The goal is the biaxial strain in the (001) plane at which CaCdSn2 (P4/mmm) has a mean nearest-neighbour distance of 3.3114 Å, to within 0.0008 Å. Runs use PBE in VASP. Runs are restricted to -1.2, 0, +1.2 and +2.4 %, and no other settings can be requested.

A first run at +2.4 % yields 3.3245 Å. The value so far is too high. Since stretching a crystal usually moves its atoms apart, the next setting is +1.2 %, which gives 3.3160 Å. A linear estimate from the last two points puts the target near +0.6 %. We run at 0 %, the closest setting, and get 3.3109 Å. This meets the target of 3.3114 Å within tolerance, and the search ends after three runs in total.